Calculations with PBEsol (GPAW) were used to establish which biaxial strain in its plane brings the ionisation energy of Sn2SeS (single layer) to 4.508 eV, with a tolerance of 0.010 eV. At 0, +0.75, +1.5 and +2.25 %, and at no other setting, runs could be performed.

The first run, at 0 %, gives 4.323 eV. Here the opening run sat at a limit of the range and came out too low. The search therefore turns to the remaining side, where +0.75 % gives 4.413 eV. A linear estimate from the last two points puts the target near +1.54 %, so the next run is at +1.5 %, the closest available setting. It yields 4.507 eV. This lies within the tolerance, so the search ends here.